## Crystals of space group I4_1/amd: picking a crystal with the desired transverse speed of sound

Among 11 crystals of space group I4_1/amd, I looked for one with a transverse speed of sound of 3.71 km/s to within 0.10 km/s, running PBEsol in the unnamed code on one candidate after the other. The table below gives the known mean atomic mass of each candidate.

```
candidate  mean atomic mass (u)
TiB                       29.34
SnO2                      50.24
ZrGeO4                    37.98
Si                        28.09
IrO2                      74.74
La2BiTe                  153.60
MgCr2O4                   27.47
TaGaO4                    52.44
TaAlO4                    45.32
TiNbC2                    41.20
TaBO4                     42.63
```

Earlier results for crystals of space group I4_1/amd show that those with a higher mean atomic mass mostly have a lower transverse speed of sound. That guides the choice of the next candidate.

First up is TaGaO4. Its transverse speed of sound comes out at 3.25 km/s. Since the value falls short, a candidate with a lower mean atomic mass comes next. That is TiNbC2 (41.20 u), which gives 5.82 km/s. A linear estimate from the last two points places the target near a mean atomic mass of 50.43 u. The nearest candidate left is SnO2 (50.24 u), which gives 2.87 km/s. The straight line through the two most recent results crosses the target at a mean atomic mass of about 47.67 u. TaAlO4, at 45.32 u, is the closest candidate left and gives 3.72 km/s. The value is acceptably close to 3.71 km/s, which makes this crystal the answer.